Which of 10 crystals that contain selenium has a density of 3.32 g/cm³, within 0.10 g/cm³? The density is calculated with PBEsol in the unnamed code, one candidate at a time.

Known values of mean atomic mass for all candidates are given below.

\begin{tabular}{lr}
\hline
candidate & mean atomic mass (u) \\
\hline
NaAuSe (P6\_3/mmc) & 99.64 \\
BeCu2GeSe4 (I-4) & 65.58 \\
TiNbSe4 (Cmmm) & 76.11 \\
Sc2SeS2 (I-4m2) & 46.60 \\
K2Se3 (Cmc2\_1) & 63.02 \\
InHgPSe (R3m) & 106.34 \\
LiGa3As2Se2 (P-4m2) & 65.49 \\
TaBiSe4 (Cmmm) & 117.64 \\
Mg3ZnSe4 (P-43m) & 56.77 \\
Al3AuAs2Se2 (P-4m2) & 73.21 \\
\hline
\end{tabular}

The choice of candidates follows a trend seen in earlier results for crystals that contain selenium, where a higher mean atomic mass mostly goes with a higher density.

First, Al3AuAs2Se2 is calculated. Its density is 5.20 g/cm³. The result is too high. The next candidate, Sc2SeS2, has a lower mean atomic mass (46.60 u) and gives 3.29 g/cm³. The search ends here, since this crystal meets the target within the tolerance.